Which biaxial strain in the (0001) plane gives Y3Ni13B2 (P6/mmm) a density of 7.82 g/cm³, within 0.01 g/cm³? This is found by calculation, with PBEsol in VASP. Runs are possible only at 0, +0.5, +1 and +1.5 %.

A first run is made at +1 %. It gives 7.77 g/cm³.

+0.5 % is tried next because the value so far is too low and stretching a crystal usually lowers its density. The result is 7.82 g/cm³.

This is close enough, and the search ends.